The target is a volume per atom of 17.73 Å³ for Nb2ReWS8 (Pmm2), within 0.05 Å³. I varied the biaxial strain in the (001) plane and calculated each setting with rev-vdW-DF2 in VASP. Any run would have to use one of -3, -2, -1 and 0 %.

I started at 0 %. That gives 18.33 Å³.

The current value is too high. The relevant fact here is that stretching a crystal usually gives it more volume. Following it, the next setting is -2 %. That run gives 17.71 Å³.

This one is within the tolerance. The search is finished.

An interpolation between the runs places exactly 17.73 Å³ near -1.94 %.